# Finding a crystal of chosen minimum direct gap among crystals of space group R3m

The aim is to find, among 12 crystals of space group R3m, one with a minimum direct gap of 0.925 eV, to within 0.090 eV. The minimum direct gap is calculated with r2SCANh in VASP, one candidate at a time. The geometries used were relaxed with r2SCAN in advance. Known values of mean atomic mass for all candidates are as follows.

```
candidate     mean atomic mass (u)
Zn5Se2S3                      58.1
AlGaIn2As4                    78.3
B2SbAs                        54.6
AlGaIn2Sb4                   101.7
Ga3In2As4N                    75.3
GaInCdO4                      51.6
Al2SbAs                       62.7
KNbO3                         36.0
Zn2Cd2SeS3                    66.3
Al2In3Sb3As2                  91.4
Ga3In2As4P                    76.9
InGaZnO4                      44.8
```

In crystals of space group R3m, as earlier results show, a smaller minimum direct gap mostly accompanies a higher mean atomic mass. The search uses this as a guide.

The search starts with KNbO3, which gives 4.460 eV. Above target. Next is Al2In3Sb3As2, whose mean atomic mass is higher, at 91.4 u. It returns 0.300 eV. A straight line through the last two results puts the target at a mean atomic mass of about 83.1 u. Of those left, AlGaIn2As4 comes nearest (78.3 u) and gives 0.875 eV. The result is close enough to the target, and the search among crystals stops here.